## Which of the crystals of space group P4mm that contain oxygen has the band gap we want?

In this exercise I search 11 crystals of space group P4mm that contain oxygen for a band gap of 2.558 eV, within 0.100 eV, calculating one candidate at a time with PBEsol in CP2K 2026.2.

Earlier calculations give the formation energy for each candidate, as listed here.

```
candidate  formation energy (eV/atom)
CaSn2PbO6                     -1.6164
KVSO2                         -1.7600
TiNbPb2O6                     -2.2423
KTaSO2                        -2.2032
Sr2ZrSnO6                     -2.7459
ZrHfPb2O6                     -2.6290
CrTeO6                        -0.8907
KNbSO2                        -2.0210
BaYCuRuO5                     -1.9947
K2TaNbO6                      -2.7001
CaHf2PbO6                     -3.0378
```

I choose the candidates using a trend from earlier results: among crystals of space group P4mm that contain oxygen, the band gap is mostly smaller where the formation energy is higher.

The first candidate is KVSO2, and its band gap comes out as 0.149 eV. Since the value is too low, I move to CaHf2PbO6, whose formation energy is lower at -3.0378 eV/atom. The result is 2.893 eV. From a linear estimate through the last two results, I expect the target near a formation energy of -2.8818 eV/atom. The closest remaining candidate is Sr2ZrSnO6, at -2.7459 eV/atom. It yields 2.505 eV. This is the crystal I was after, which ends the search.